Which of the crystals of space group C2/m has the minimum direct gap we want

Which of 12 crystals of space group C2/m has a minimum direct gap of 0.40 eV, within 0.10 eV? To find out, we run r2SCAN calculations in VASP, one candidate per run. Earlier calculations have the volume per atom for all the candidates, listed below.

| candidate | volume per atom (Å³) |
|---|---|
| MgZnO2 | 9.51 |
| YCO | 14.22 |
| Zr2HfTiS8 | 22.60 |
| ScGaIn2N4 | 11.61 |
| Ti3SiO8 | 9.75 |
| LaAlCu2O4 | 13.79 |
| YAl2GaN4 | 10.22 |
| Ba2SrCaLi4Bi4 | 30.35 |
| MgZn2SnO4 | 11.78 |
| YGaN2 | 12.46 |
| Cd4SeS3 | 21.06 |
| Mg5ZnS6 | 17.30 |

Because earlier results for crystals of space group C2/m show a larger volume per atom mostly paired with a smaller minimum direct gap, the volume per atom guides which candidate to try.

1. First up is LaAlCu2O4, at 1.84 eV.
2. The result exceeds the target, and the search turns to a larger volume per atom. The choice is Zr2HfTiS8, at 22.60 Å³, which yields 0.41 eV.

Here we have it: this crystal is the one we wanted.